This memo sets out a search for the thickness of a film with (0001) faces giving Mg (hcp) a work function of 3.85 eV within 0.01 eV, using rSCAN calculations in GPAW. The geometries used here are those obtained from an earlier relaxation with PBEsol. Runs are limited to 7.7, 10.3, 12.8 and 15.4 Å, and no intermediate settings are available.

Starting at 10.3 Å, the value obtained is 3.87 eV. That is too high. To establish the direction, a second run at 15.4 Å was made, giving 3.83 eV. With the target bracketed by 10.3 Å and 15.4 Å, the next run was made at 12.8 Å: 3.85 eV. This meets the target of 3.85 eV within tolerance. The search is complete after three runs.